### Searching among crystals that contain silicon for a crystal with a chosen minimum direct gap

The aim is to find which of 9 crystals that contain silicon has a minimum direct gap of 2.4 eV, within 0.2 eV, calculating one candidate at a time with PBE+D3(BJ) in VASP. Each candidate's formation energy, taken from earlier calculations, appears in the following table.

| candidate | formation energy (eV/atom) |
|---|---|
| SiS2 (Ibam) | -0.739 |
| SiPI (Ima2) | 0.019 |
| MgSiO3 (Ibam) | -2.826 |
| MgSiO3 (C2/c) | -2.899 |
| K2ZnSiH8 (P3m1) | -0.012 |
| SiPCl (Ima2) | -0.160 |
| SiPbN2 (R3m) | -0.179 |
| SiPbBr6 (C2) | -0.914 |
| Si4PbC7 (P-6) | 0.558 |

Guiding the choice is a rule from earlier results for crystals that contain silicon: as formation energy rises, minimum direct gap mostly falls.

A first calculation on MgSiO3 (Ibam) yields 4.8 eV. Since the result is above the target, SiPbBr6 is chosen next for its higher formation energy of -0.914 eV/atom. Its result is 2.2 eV. That matches 2.4 eV closely enough, so the search stops after two runs.